The aim was to find the biaxial strain in the plane normal to [110] at which the volume per atom of Rh (fcc) reached 14.46 Å³, within 0.01 Å³. This was determined by calculations with r2SCAN in the unnamed plane-wave code. Only the settings -0.82, 0, +0.38, +3.46 and +3.58 % were open to calculation.

The search began at -0.82 %, where the calculation gave 13.58 Å³. It was known that stretching a crystal usually gives it more volume. As the value was too low, 0 % was chosen next, and it gave 13.74 Å³. A linear estimate from the last two runs gave about +3.69 %, and the calculation was therefore made at +3.58 %, the nearest setting, yielding 14.46 Å³. The target of 14.46 Å³ was thereby met within the tolerance, and the search ended after three runs.

The runs described above are listed below in the order in which they were made.

| strain (%) | volume per atom (Å³) |
|---|---|
| -0.82 | 13.58 |
| 0 | 13.74 |
| 3.58 | 14.46 |